Which of 12 crystals of space group P-6c2 that contain oxygen has a formation energy of -2.60 eV/atom, within 0.04 eV/atom? The formation energy is calculated with PBE+U in VASP, one candidate at a time.

The table lists the volume per atom of each candidate from earlier calculations.

| candidate | volume per atom (Å³) |
|---|---|
| EuSi4O9 | 12.3 |
| SrMnGe3O9 | 14.3 |
| KVGe3O9 | 15.1 |
| CsVGe3O9 | 15.8 |
| BaVGe3O9 | 15.0 |
| CsFeAs3O9 | 17.1 |
| RbCaV3O9 | 19.0 |
| NaMnP3O9 | 13.5 |
| KMnP3O9 | 14.5 |
| CsVSi3O9 | 14.3 |
| RbVSn3O9 | 18.4 |
| RbVGe3O9 | 15.4 |

For crystals of space group P-6c2 that contain oxygen, earlier results link a larger volume per atom to a higher formation energy in most cases, which guides the choice of candidate.

The first result, for RbVSn3O9, is -1.95 eV/atom.

This is more than the target, which points toward a smaller volume per atom. RbVGe3O9, with 15.4 Å³, gives -2.16 eV/atom.

The value is too high, so NaMnP3O9 is tried next for its smaller volume per atom of 13.5 Å³. It gives -2.62 eV/atom.

Being close enough to -2.60 eV/atom, this crystal ends the search.